## Biaxial strain in the (110) plane as a handle on the band gap of Mg2NF (I4_1/amd)

So, for Mg2NF (I4_1/amd), we're looking for the biaxial strain in the (110) plane where the band gap comes out at 1.891 eV, within 0.010 eV. Each run is a PBEsol calculation in SIESTA. The runs available to us cover -2, -1, 0, +1 and +2 %, and nothing in between.

At 0 %, the first calculation comes out at 1.946 eV. Since the value is above the target and one run doesn't show the direction, we add a second run at −2 %, which gives 2.044 eV. Put a straight line through the last two results and it crosses the target around +1.1 %. The closest setting on offer is +1 %, which gives 1.886 eV. Here the result is inside the tolerance, and the search is done after three runs.

All the runs just described are collected below, in the order they were carried out.

```
strain (%),band gap (eV)
0,1.946
-2,2.044
1,1.886
```